Finding the pressure that gives SrCaSn2O6 (Fm-3m) the wanted band gap

The aim here is to find the pressure at which SrCaSn2O6 (Fm-3m) has a band gap of 3.397 eV, within 0.040 eV. The calculations use HSE06@PBE in GPAW. The structures used here come from an earlier relaxation with r2SCAN. We only have calculations at 0, 2.5, 5 and 7.5 GPa, so those are the settings to choose from.

A first calculation at 7.5 GPa comes out at 3.903 eV.

An extreme setting was tried first. The value there is too high. Only one direction is left open. Setting 2.5 GPa is run next. It yields 3.518 eV.

From the last two runs, a linear estimate gives roughly 0.9 GPa. The next run is at 0 GPa, the nearest available, and gives 3.316 eV.

Neither 0 GPa nor 2.5 GPa gives a result within the tolerance, although the target of 3.397 eV lies between them and no setting sits in between. The best available is 0 GPa, which gives 3.316 eV. Drawing a straight line between the two results, the target would be reached at roughly 1.0 GPa.